The task is to find the pressure at which AgBr (rock salt) has a density of 7.50 g/cm³, to within 0.04 g/cm³. I use PBEsol in VASP 6.6.1 for the runs. The available settings are 0, 2, 4, 6 and 8 GPa. I cannot run the calculation at any other value.

At 0 GPa, the first calculation yields 6.83 g/cm³. The value so far is too low. Since pressure raises the density, I moved to 2 GPa, which gave 7.07 g/cm³. A linear estimate from the last two runs puts the target near 5.6 GPa, so I run at 6 GPa, the closest setting available. It gives 7.47 g/cm³. The search is complete after three runs, as the result falls within the tolerance.